A search is made among 9 crystals of space group C222_1 for a volume per atom of 14.314 Å³, within 0.500 Å³. One candidate at a time is calculated, with SevenNet-0+D3(BJ) in SevenNet 0.13.0.

For guidance, the already known mean atomic mass of every candidate is tabulated below.

```
candidate  mean atomic mass (u)
Li2AlGaO4                 21.82
Li2HgGeO4                 43.89
SiCO4                     17.35
SiO2                      20.03
SiGeO4                    27.45
SnSiO4                    35.13
TiO2                      26.62
MgZn2S3                   41.87
AlGa2Sb3                  88.62
```

Earlier results for crystals of space group C222_1 show that those with a higher mean atomic mass mostly have a larger volume per atom. This was used to guide the choice.

The search starts with Li2AlGaO4, for which a volume per atom of 10.902 Å³ is obtained. Since the last value falls short of the target, a candidate with a higher mean atomic mass is chosen. SnSiO4 (35.13 u) gives 15.606 Å³. Linear estimate: a mean atomic mass of about 31.47 u. Nearest remaining candidate: SiGeO4, at 27.45 u. Result: 14.118 Å³. The target of 14.314 Å³ is met by this crystal. The search is complete after three runs.